**Ti6NbN7 (R-3m): finding the strain along [0001] under uniaxial stress that gives the wanted volume per atom**

I want to know at which strain along [0001] under uniaxial stress the volume per atom of Ti6NbN7 (R-3m) reaches 9.721 Å³, within 0.005 Å³. I answer this with PBE calculations in the unnamed code. The available runs cover -2.25, -1.5, -0.75 and 0 % and nothing in between.

The run at −1.5 % comes out at 9.691 Å³. With the value too low, I used what is known from physics: stretching a crystal usually gives it more volume. That pointed me to −0.75 %, and the run gave 9.722 Å³. That is close enough, so no further runs were needed. An interpolation between the runs puts exactly 9.721 Å³ at about −0.774 %.